Selection of a crystal by effective hole mass from crystals of space group Amm2

Which of 15 crystals of space group Amm2 has an effective hole mass of 0.47 mₑ, within 0.06 mₑ? The effective hole mass is calculated with PBE in the unnamed code, one candidate at a time.

From earlier calculations, the minimum direct gap is known for each candidate. The values are:

| candidate | minimum direct gap (eV) |
|---|---|
| CaHf2SnO6 | 3.327 |
| Zr2TiPb3O9 | 2.925 |
| SrLa4PbO8 | 3.253 |
| SnP2H5CI3 | 1.501 |
| MgZnCd2S2O2 | 1.094 |
| KYZr2O6 | 4.161 |
| TaAlPb2O6 | 1.705 |
| SnH5CI3N2 | 0.932 |
| CaTi2PbSeO5 | 1.172 |
| Hf2SnPbO6 | 2.514 |
| VGe2SbO6 | 1.667 |
| KLiAu2S2 | 2.125 |
| SnAs2H5CI3 | 1.109 |
| AlGa3P4 | 1.626 |
| ScTaPb2O6 | 2.940 |

Earlier results for crystals of space group Amm2 show that those with a larger minimum direct gap mostly have a larger effective hole mass. This guides the choice of candidates. The search starts with CaHf2SnO6, which gives 1.76 mₑ. This is too high, so the next candidate has a smaller minimum direct gap: SnP2H5CI3, with 1.501 eV. It gives 0.85 mₑ. Since the value is above the target, the search moves to a smaller minimum direct gap. SnH5CI3N2, at 0.932 eV, yields 0.14 mₑ. The last two results define a straight line that reaches the target at a minimum direct gap of about 1.196 eV. The next candidate, CaTi2PbSeO5 (1.172 eV), gives 0.58 mₑ. A straight line through the two latest results gives a minimum direct gap of about 1.112 eV. SnAs2H5CI3 comes nearest with 1.109 eV, and its result is 0.96 mₑ. The result for SnAs2H5CI3 moved away from the target, against the rule of thumb. The minimum direct gap alone does not decide the outcome. The search continues. Since the value is above the target, the search moves to a smaller minimum direct gap. MgZnCd2S2O2, at 1.094 eV, yields 0.45 mₑ. This matches 0.47 mₑ within the tolerance. The search ends here.